## A crystal with the target Debye temperature among crystals of space group R3m

This section describes how I searched 11 crystals of space group R3m for a Debye temperature of 271 K (within 20 K), computing the Debye temperature for each candidate in turn with LDA in GPAW.

Earlier calculations provide the mean nearest-neighbour distance for each candidate, as listed in the following table.

```
candidate  mean nearest-neighbour distance (Å)
GeSe                                     2.647
AlInAs2                                  2.477
Y2Ni2SiTe                                2.558
GeS                                      2.545
Al2SbAs                                  2.496
GaInAsP                                  2.416
AlBP2                                    2.063
GeTe                                     2.814
Al2AsP                                   2.377
B2PN                                     1.671
GaAlAs2                                  2.439
```

Earlier results for crystals of space group R3m show that those with a larger mean nearest-neighbour distance mostly have a lower Debye temperature. I used this to guide the choice of the next candidate.

1. The first candidate is GeS, whose Debye temperature comes out as 384 K.
2. Since the result exceeds the target, the next candidate has a larger mean nearest-neighbour distance. I took GeSe (2.647 Å) and obtained 306 K.
3. The last two results, joined by a straight line, point to a mean nearest-neighbour distance of about 2.693 Å. Among those left, GeTe is closest, at 2.814 Å. It yields 266 K.

That is within the tolerance of the target, and I stopped the search at this crystal.